Choice of a crystal among crystals of space group Pmmm by volume per atom

Of 11 crystals of space group Pmmm, one is sought whose volume per atom comes to 14.968 Å³, within 0.100 Å³. Each candidate is calculated in turn with HSE06 in the unnamed code. The mean atomic mass of the candidates, known in advance, is listed below.

```
candidate	mean atomic mass (u)
CoCuAgSn	87
NiAgPd4Sn2	104
TiAl2NiCu4	52
Co2Cu2AgAuSn2	98
Al5Cu	33
NiCu2Pd3Sn2	93
NiCuPd4Sn2	98
Ni2CuSn	75
NiCuPdSb	88
NiAuPd4Sn2	115
ZrHf3N4	85
```

For crystals of space group Pmmm, earlier results link a higher mean atomic mass to a larger volume per atom in most cases. The choice of the next candidate follows this trend.

The first candidate is NiCuPd4Sn2, with a volume per atom of 15.129 Å³. The value is too high. With a lower mean atomic mass of 93 u, NiCu2Pd3Sn2 is next and gives 14.894 Å³. Its result meets the target of 14.968 Å³ within the tolerance, and the search among the crystals ends.